Take GeO2 (rutile). We change its biaxial strain in the (001) plane until the strain normal to the plane is -1.8 %, within 0.2 %. The calculations are PET-OMAD-S, done in UPET. Nothing between the listed points is computed. The available settings are -3, -1.5, +1.5 and +3 %.

First try: +1.5 %. That gives -0.9 %.

The value came out too high. What we know is that a crystal that is stretched in a plane usually gets thinner across it. So +3 % is the sensible next step. It gives -1.7 %. This is close enough to -1.8 %. We are done, after two runs.